The question is which biaxial strain in the (010) plane brings the band gap of Ga2SiO5 (Pnma) to 3.28 eV, within 0.01 eV. Calculations with PBE in VASP answer it. The available settings are -3, -2, -1 and 0 %. No others can be run.

The search starts at 0 %. The result is 3.13 eV. The first setting lay at the edge of the range. The resulting value was too low. The search could only continue in one direction. It continued with −2 %. The value there is 3.28 eV. This meets the target of 3.28 eV within the tolerance. The search stops after two runs.